We search 11 crystals of four elements for a density of 2.35 g/cm³, within 0.20 g/cm³, with one r2SCAN calculation in VASP per candidate. Known values of mean atomic mass for the candidates are given below.

<table>
<tr><th>candidate</th><th>mean atomic mass (u)</th></tr>
<tr><td>LuScSi2O7 (C2/c)</td><td>35.28</td></tr>
<tr><td>CaMgHN (I-4m2)</td><td>19.85</td></tr>
<tr><td>Ba3AsPS8 (P3m1)</td><td>59.57</td></tr>
<tr><td>BaSrMn2O6 (P-6m2)</td><td>43.08</td></tr>
<tr><td>GaCdS2Cl (P2/m)</td><td>56.34</td></tr>
<tr><td>AlIn3Sb3N (R3m)</td><td>93.84</td></tr>
<tr><td>Ni2Ir5Si2Ge2 (P3m1)</td><td>116.36</td></tr>
<tr><td>Al2InSb2As (Cm)</td><td>81.20</td></tr>
<tr><td>Ti2TaVO8 (Pmmm)</td><td>37.97</td></tr>
<tr><td>Ga2In2Te3Se (Fmm2)</td><td>103.86</td></tr>
<tr><td>Ti3Ta3Al2C4 (P-3m1)</td><td>65.70</td></tr>
</table>

Previous results for crystals of four elements link a higher mean atomic mass mostly to a higher density, and the choice is based on this.

1. The first candidate, AlIn3Sb3N, gives 5.66 g/cm³.
2. Being too high, the result calls for a lower mean atomic mass. Ba3AsPS8, with 59.57 u, gives 3.74 g/cm³.
3. A linear estimate from the last two results places the target at a mean atomic mass of about 34.76 u. The closest remaining candidate is LuScSi2O7, at 35.28 u, which gives 4.84 g/cm³.
4. LuScSi2O7 moved away from the target despite the rule of thumb, showing that the mean atomic mass does not decide alone. The search continues. A lower mean atomic mass should lower the result, so CaMgHN (19.85 u) is calculated next, giving 2.47 g/cm³.

This result is within tolerance of the target, so this is the crystal sought.